At which strain along [110] under uniaxial stress does the density of Fe2Co3Ni2 (I4mm) reach 8.527 g/cm³, within 0.004 g/cm³? I answer this question with calculations using MEAM in LAMMPS. The available data are limited to the settings 0, +1.2, +2.4 and +3.6 %.

The run at 0 %, with which I began, gives 8.555 g/cm³.

It is known that stretching a crystal usually lowers its density. With the current value too high, this points me towards +1.2 %, where the result is 8.530 g/cm³. This lies within the tolerance of the target, so I end the search here, after two runs.